Calculations with r2SCAN in VASP were used to find the pressure that brought the lattice parameter c of In2TeS (Ima2) to 8.2087 Å, within 0.0200 Å. Runs were possible only at 0, 1, 2, 3 and 4 GPa.

Started at 0 GPa. Result: 8.3229 Å. So far the result was too high. It is known that pressure usually shortens the lattice parameters. On that basis 2 GPa was chosen next. It gave 8.1142 Å. The last two results, joined by a straight line, put the target near 1.1 GPa. The next run was at 1 GPa, the closest available, and gave 8.2130 Å. That met the target within the tolerance. The search was closed after three runs.